In this part I wanted to find out which of 10 crystals that contain bismuth has a band gap of 2.725 eV, within 0.100 eV. I calculated the band gap for one candidate at a time with PBE+D4 in VASP. The crystal structures used here had already been relaxed with PBEsol. Before calculating anything, I listed the known mean atomic mass of every candidate.

```
candidate,mean atomic mass (u)
RbBi2 (I4_1/amd),167.81
KBiS2 (R-3m),78.05
Ga2Cd2BiSbS8 (C2),67.96
KBi2 (I4_1/amd),152.35
Bi2TeO2 (I4/mmm),115.51
Cs3Bi2Br9 (P-3m1),109.70
AlBBiAs (R3m),80.42
LaAl2BiO6 (R32),49.78
RbKBi4 (I-4m2),160.08
InBi (P4/nmm),161.90
```

I chose the next candidate based on earlier results for crystals that contain bismuth, where a higher mean atomic mass usually comes with a smaller band gap.

I began the search with Bi2TeO2 and obtained 0.000 eV. The value was too low. I therefore picked LaAl2BiO6, with a lower mean atomic mass of 49.78 u, and got 2.784 eV. That meets the target of 2.725 eV within the tolerance, so this is the crystal I wanted, found after two runs.